### Search for the biaxial strain in the (0001) plane at which In2TeSe (R3m) reaches a set density

Aim: the biaxial strain in the (0001) plane that brings the density of In2TeSe (R3m) to 5.81 g/cm³, within 0.02 g/cm³. Method: PBE+D3(BJ) in GPAW 26.7.0. The set of settings I can compute is fixed to -4.5, -3, -1.5 and 0 %, and no other setting can be checked.

My first calculation is at -4.5 %, with a result of 6.06 g/cm³. The last run left the value too high. Given that stretching a crystal usually lowers its density, the next setting should be -3 %. With it I get 5.93 g/cm³. A straight line through the last two runs reaches the target at about -1.6 %. The nearest available setting is -1.5 %, which gives 5.81 g/cm³. The result lies within the tolerance. I end the search after three runs.